The question was which of 11 crystals that contain sulfur had a minimum direct gap of 0.930 eV, within 0.100 eV. The minimum direct gap was calculated for one candidate at a time with HSE06 in VASP. The structures used here had previously been relaxed with r2SCAN. The mean atomic mass of each candidate was already known and is listed in the following table.

| candidate | mean atomic mass (u) |
|---|---|
| Li2ScSbS4 (C2/m) | 38.6 |
| Cd8SeS7 (P2/m) | 75.2 |
| AlAg2BS4 (I-4) | 47.7 |
| Ag3AsS4 (I-42m) | 65.8 |
| MgZnS2 (I-42d) | 38.5 |
| MgCd3S4 (I-42m) | 61.2 |
| Sr2SO (Pmma) | 55.8 |
| BeS (zinc blende) | 20.5 |
| BaPtS3 (P6_3/mmc) | 85.7 |
| Ca2SeS (P-4m2) | 47.8 |
| MgIn4HgS8 (F-43m) | 67.2 |

In selecting candidates, I relied on the trend found earlier for crystals that contain sulfur: those with a higher mean atomic mass mostly showed a smaller minimum direct gap.

For the first candidate, AlAg2BS4, the calculation gave a minimum direct gap of 3.424 eV. Since the result was too high, the next candidate was chosen with a higher mean atomic mass. This was Cd8SeS7 (75.2 u), which gave 0.936 eV. This was the crystal that had been sought, and the search ended there.